This section searches for the pressure at which Ta (bcc) has a lattice parameter a of 3.2735 Å, within 0.0010 Å. The runs use PBEsol in the unnamed plane-wave code. The data set covers 0, 1.5, 3 and 4.5 GPa and no intermediate settings.

At 0 GPa, the starting run gives 3.2814 Å. The value so far is too high. Since pressure usually shortens the lattice parameters, the next run uses 3 GPa, which gives 3.2663 Å. The last two runs, joined by a straight line, point to about 1.6 GPa. The nearest setting available is 1.5 GPa, and it gives 3.2737 Å. That result is close enough to 3.2735 Å, and the search stops after three runs.